At which share of Si replaced by Sb does the lattice parameter c of PtSi (Pnma) come to 5.964 Å, within 0.005 Å? This question is answered here with PET-OMat-S calculations in UPET. Only the settings 0, 6.25, 12.5 and 25 % were available for the runs.

A first run was made at 25 % and gave 6.046 Å. Run one used an end setting and came out too high. That leaves settings on one side only. Next is 12.5 %, which gives 6.001 Å.

A linear estimate from the last two runs puts the target near 2.2 %, so I chose the nearest available setting, 0 %, where the result is 5.947 Å. Drawing a straight line through the last two results, the target would be reached at about 3.9 %. The closest setting available is 6.25 %, and it gives 5.965 Å. This is close enough to the target of 5.964 Å, so the search ended after four runs.